# Setting the linear thermal expansion coefficient at 300 K of ZrH2 (I4/mmm) by pressure

The question is at which pressure the linear thermal expansion coefficient at 300 K of ZrH2 (I4/mmm) reaches 4.59 ×10⁻⁶/K, within 0.09 ×10⁻⁶/K. I answered it with PBEsol calculations in VASP. The runs are limited to 0, 5, 10 and 15 GPa.

Starting at 0 GPa, I got 5.32 ×10⁻⁶/K. My first run sat at the very end of the available settings. Its value came out too high. So the search can only move in one direction. I ran 5 GPa next. The result is 4.55 ×10⁻⁶/K. That is within the tolerance, so the search stops here.